This section describes a search: at which pressure does the density of Sr2ZrHfO6 (Amm2) come to 6.56 g/cm³, within 0.02 g/cm³? The calculations were done with PET-OMat-S, using UPET 0.3.1. Only the settings 0, 4, 8 and 12 GPa can be computed, and the search is restricted to these values.

The search begins at 0 GPa, with a result of 6.24 g/cm³. The result so far is too low, and pressure raises the density. On that basis the search continues with 8 GPa, which returns 6.55 g/cm³. That is within tolerance: 8 GPa gives 6.55 g/cm³, against a target of 6.56 g/cm³.